# Screening crystals of space group I-4m2 for a target minimum optical phonon frequency

Using PET-MAD-S 1.6+D3(BJ) in UPET, we calculate the minimum optical phonon frequency of 9 crystals of space group I-4m2 one at a time until we find one at 114.2 cm⁻¹, within 3.0 cm⁻¹.

Earlier calculations already give the bulk modulus for every candidate. These values are collected here.

```
candidate    bulk modulus (GPa)
In5SbAs4                   54.5
Y2ScInN4                  178.5
Al2InBi3                   43.9
Lu2ScInN4                 181.9
Al2InSb3                   49.4
Al2InAs3                   65.7
Al2InP3                    76.7
Zn3Te2Se                   52.9
Ga3In2SbAs4                58.5
```

Among crystals of space group I-4m2, a higher bulk modulus has mostly gone together with a higher minimum optical phonon frequency in earlier results. That trend helps decide which candidate to try next.

A first run for Ga3In2SbAs4 yields 34.2 cm⁻¹. Too low. We therefore moved to a higher bulk modulus and took Y2ScInN4, with 178.5 GPa. It yields 115.6 cm⁻¹. This crystal is the one we were looking for, so the search stops here.